Finding the pressure at which the volume per atom of TiCu (WC type) is 14.375 Å³, within 0.020 Å³, took several MACE-MPA-0 calculations in MACE, which I describe below. I should add that I can only run the calculations at 0, 1.5, 3 and 4.5 GPa and at nothing in between.

At 4.5 GPa, the first calculation came out at 14.041 Å³. Since the value was too low and pressure lowers the volume per atom, the sensible next step was 3 GPa. It gave 14.199 Å³. Drawing a straight line through the last two results puts the target at roughly 1.3 GPa. The closest setting I could use was 1.5 GPa, and there the result was 14.365 Å³. Since this lies within the tolerance, the search was complete after three runs.